### Matching a prescribed band gap within a set of crystals that contain bromine

Which of 13 crystals that contain bromine has a band gap of 3.742 eV, within 0.200 eV, is settled here by calculating the candidates one after another with LDA in CP2K 2026.2.

The table below lists the mean nearest-neighbour distance of each candidate, taken from earlier calculations.

```json
[
  {"candidate": "Hg2SbBr (R3m)", "mean nearest-neighbour distance (Å)": 2.76},
  {"candidate": "InSnBr3 (Pnma)", "mean nearest-neighbour distance (Å)": 2.91},
  {"candidate": "RbKIBr (R3m)", "mean nearest-neighbour distance (Å)": 3.32},
  {"candidate": "CsKSI3Br3 (R3m)", "mean nearest-neighbour distance (Å)": 2.82},
  {"candidate": "MoAsBr (R3m)", "mean nearest-neighbour distance (Å)": 2.54},
  {"candidate": "Hg2BiBr (R3m)", "mean nearest-neighbour distance (Å)": 2.83},
  {"candidate": "Hg2AsBr (R3m)", "mean nearest-neighbour distance (Å)": 2.62},
  {"candidate": "Rb2CaSnBrCl5 (Amm2)", "mean nearest-neighbour distance (Å)": 2.81},
  {"candidate": "Mg2MoBrN2 (P-6m2)", "mean nearest-neighbour distance (Å)": 2.23},
  {"candidate": "TiBrO (Pmmn)", "mean nearest-neighbour distance (Å)": 2.17},
  {"candidate": "Rb2Ca2BrCl5 (Cmmm)", "mean nearest-neighbour distance (Å)": 2.81},
  {"candidate": "Hg2PBr (R3m)", "mean nearest-neighbour distance (Å)": 2.54},
  {"candidate": "Na5BrCl4 (R-3m)", "mean nearest-neighbour distance (Å)": 2.77}
]
```

The choice of the next candidate draws on earlier results for crystals that contain bromine: there, a larger mean nearest-neighbour distance mostly accompanies a larger band gap.

The first candidate is Hg2SbBr, with a band gap of 0.000 eV. The result is too low, so the next candidate should have a larger mean nearest-neighbour distance: RbKIBr, at 3.32 Å, which gives 3.743 eV. The tolerance is satisfied, which identifies this crystal as the one the search was looking for.